FeNi (WC type): adjusting the shear strain between [1-100] and [0001] to obtain a set mean nearest-neighbour distance

This search looked for the shear strain between [1-100] and [0001] that gave FeNi (WC type) a mean nearest-neighbour distance of 2.431 Å, within 0.002 Å. The mean nearest-neighbour distance was calculated with PBEsol, using SIESTA. Calculations could be done only for the settings 0, +1.5, +3 and +4.5 %, and no values between or beyond these were available.

A first run was made at 0 %. It gave 2.474 Å.
With the first result too high at the outermost setting, only one direction was left to search. I then ran +1.5 %, and it gave 2.463 Å.
The last step had gone in the right direction but not far enough, so the next run was at +3 %, further on. This gave 2.446 Å.
A straight line through the last two runs reached the target at about +4.3 %. The nearest available setting was +4.5 %, which gave 2.431 Å.
This met the target of 2.431 Å within the tolerance, so the search was complete.